Among 9 crystals that contain oxygen, one with a transverse speed of sound of 2.2 km/s, within 0.1 km/s, was searched for by calculating candidates one by one with PBE in VASP.

Earlier calculations provide the volume per atom for every candidate, as given below.

```
candidate	structure	volume per atom (Å³)
Ce3ZrO8	Pm-3m	12.97
BaSc2B2O7	R32	18.08
SiO2	P4_12_12	15.36
ScGa2BiO6	R3	11.84
Zr2GeO6	C2	21.63
LaSc3O6	R3	13.00
LiSn2SbO6	R3	12.97
NaLiNb2O4	P-3m1	10.44
Sc2TiSiO7	Cm	12.61
```

For crystals that contain oxygen, earlier results indicate that the transverse speed of sound is mostly lower where the volume per atom is larger. This served as a guide in the search.

The first candidate, LaSc3O6, gives a transverse speed of sound of 3.8 km/s. With the value above the target, we turned to BaSc2B2O7, whose volume per atom is larger at 18.08 Å³, giving 2.5 km/s. Being too high, the value calls for a larger volume per atom. For Zr2GeO6, with 21.63 Å³, the result is 1.9 km/s. With the results in hand and the search rule applied, the wanted crystal is expected to have a volume per atom between 18.08 Å³ and 21.63 Å³. Among the candidates not yet tried, none lies in that range, and the search therefore ends here. The closest value was found for BaSc2B2O7, namely 2.5 km/s.